Finding the right pressure for the band gap of SrHfSnPbO6 (Pmmm)

We looked for the pressure that brings the band gap of SrHfSnPbO6 (Pmmm) to 3.372 eV, with a tolerance of 0.009 eV, using PBEsol in VASP. Before these calculations, the crystal structures had been relaxed with PBE. Only the settings 0, 3, 6, 9 and 12 GPa were possible for the runs.

The run at 0 GPa comes out at 3.160 eV. The value from the first run, at the extreme setting, was too low. With only one direction left to go, we moved on to 3 GPa. This run gave 3.309 eV.

We moved in the right direction, just not far enough. Going on to 6 GPa gives 3.372 eV. We stopped here, since this result is within the tolerance. In total the search took three runs.